One candidate at a time, SevenNet-0 runs in SevenNet look for a crystal among 12 crystals of three elements with a volume per atom of 14.9 Å³, within 0.7 Å³. Below, the mean atomic mass of each candidate, known in advance.

```
candidate	mean atomic mass (u)
LiGa2Pt (Heusler)	85
V6CN2 (P-31m)	38
PbBrF (P4/nmm)	102
SiSn3O8 (Cmmm)	43
LiHF2 (R-3m)	11
RbCdBr3 (P6_3/mmc)	88
MgZnBr4 (Cmmm)	68
Al5Cu4Ag3 (Cmm2)	59
LiRh2As (Heusler)	72
LuInO3 (P6_3/mmc)	68
NiPtGe (P4/nmm)	109
CaZrC4 (P-1)	30
```

Since a higher mean atomic mass has mostly meant a larger volume per atom for crystals of three elements in earlier results, the next candidate is picked by its mean atomic mass.

The first candidate, LiRh2As, gives 13.1 Å³. To go up, the next choice is LiGa2Pt, whose mean atomic mass of 85 u is higher. It gives 14.8 Å³. This crystal is the one the search was looking for.